Calculations with PET-OMat-S in UPET are used to determine the strain along [010] under uniaxial stress at which the volume per atom of AlFePtRh (Pmmm) comes to 14.136 Å³, within a tolerance of 0.007 Å³. Runs can be made at 0, +1, +2 and +3 %, but not at values in between or beyond these.

At 0 %, the initial run gives a value of 14.005 Å³. The result up to this point is too low. It is known that stretching a crystal usually gives it more volume, so the setting has to be shifted accordingly, and with +2 % the calculation gives 14.091 Å³. Drawing a straight line through the two latest results, we expect the target near +3.0 %. We therefore run at +3 %, the closest setting available, and obtain 14.136 Å³. The result is close enough to the target value of 14.136 Å³ to fall within the tolerance, and the search is complete after three runs.

All of the calculations mentioned above appear in the table below, listed in the order in which they were run.

| strain (%) | volume per atom (Å³) |
|---|---|
| 0 | 14.005 |
| 2 | 14.091 |
| 3 | 14.136 |